## Looking among crystals that contain indium for a given maximum zone-centre phonon frequency without LO shift

We want to find, among 12 crystals that contain indium, a crystal whose maximum zone-centre phonon frequency without LO shift is 1131 cm⁻¹, allowing 10 cm⁻¹. The maximum zone-centre phonon frequency without LO shift is calculated for one candidate after another with GFN1-xTB in tblite 0.8.0. The table below gives the volume per atom of the candidates, as found in earlier calculations.

<table>
<tr><th>candidate</th><th>structure</th><th>volume per atom (Å³)</th></tr>
<tr><td>In5SbAs4</td><td>I-4m2</td><td>29.4</td></tr>
<tr><td>In8AsP7</td><td>R3</td><td>23.8</td></tr>
<tr><td>Ga2InP3</td><td>P3m1</td><td>23.5</td></tr>
<tr><td>In8As3P5</td><td>Pm</td><td>27.1</td></tr>
<tr><td>Al2GaInP4</td><td>P3m1</td><td>22.8</td></tr>
<tr><td>InB7P4N4</td><td>Pmm2</td><td>12.5</td></tr>
<tr><td>Al2GaInBAs5</td><td>R3m</td><td>21.1</td></tr>
<tr><td>GaIn5P6</td><td>P3m1</td><td>25.8</td></tr>
<tr><td>AlGa2In3P6</td><td>P31m</td><td>23.9</td></tr>
<tr><td>AlIn4AsP4</td><td>Imm2</td><td>25.5</td></tr>
<tr><td>In3BAs2P2</td><td>Pmm2</td><td>22.7</td></tr>
<tr><td>Al3GaInAs5</td><td>R3m</td><td>23.0</td></tr>
</table>

In earlier results for crystals that contain indium, the volume per atom and the maximum zone-centre phonon frequency without LO shift mostly move in opposite directions: a larger volume per atom tends to come with a lower maximum zone-centre phonon frequency without LO shift. This informs which candidate we take.

1. We start with Al3GaInAs5, which gives 360 cm⁻¹.
2. The result falls short of the target. Next comes InB7P4N4, with a smaller volume per atom of 12.5 Å³, and it gives 1128 cm⁻¹.

So this is the crystal in question, and no further candidates need to be checked.